Tuning the minimum direct gap of LiHO (P4/nmm) through the number of layers

For LiHO (P4/nmm), we look for the number of layers that brings the minimum direct gap to 4.72 eV, allowing a tolerance of 0.01 eV. Each run is an r2SCAN+D4 calculation in VASP 6.6.1. All structures had first been relaxed with r2SCAN+D3(BJ), and the calculations were then done on those structures. Only the following settings can be computed: 1, 2, 3 and 5 layers.

We start with 2 layers and obtain 4.66 eV. We are too low so far, but one point alone does not show the direction. A run at 5 layers gives 4.61 eV. The last step went the wrong way, so we try 1 layer, on the other side. This gives 4.72 eV. This is within the tolerance, so the search ends here.

The table below lists all the runs described above, in the order in which they were carried out.

```
layers,minimum direct gap (eV)
2,4.66
5,4.61
1,4.72
```